## LiCl (rock salt): reaching a target shortest interatomic distance by varying the biaxial strain in the plane normal to [111]

We want to find the biaxial strain in the plane normal to [111] at which the shortest interatomic distance of LiCl (rock salt) reaches 2.518 Å, within 0.002 Å. To answer this, we run PBEsol calculations in the unnamed plane-wave code. The settings open to us are limited to -2.5, -2.08, -1.67, -1.25, -0.83, -0.42, 0, +0.42, +1.25, +2.08 and +2.5 %, so only these can be considered.

We start with +2.5 % and obtain 2.564 Å. The result is too high. Physics helps with the next choice here: stretching a crystal usually moves its atoms apart. Following this, we move to -0.42 %, which gives 2.527 Å.

A straight line through the last two runs reaches the target at about -1.13 %. The nearest setting available is -1.25 %, which gives 2.517 Å. With 2.517 Å at -1.25 %, the target of 2.518 Å is met. This took three runs in all.